## The band gap of YScInN3 (Cm) as a function of shear strain between [001] and [010], and where it hits the target

This search concerns YScInN3 (Cm): which shear strain between [001] and [010] gives a band gap of 0.92 eV, within 0.01 eV? Each run is a PBEsol calculation in VASP. Only the settings 0, +1.5, +3 and +4.5 % are available, so the search is limited to these values.

The search opens with a run at +3 %, which gives 0.89 eV. This falls short of the target. A second run at +1.5 % shows how the value responds, giving 0.92 eV. The result matches the target within the tolerance, so we stop here.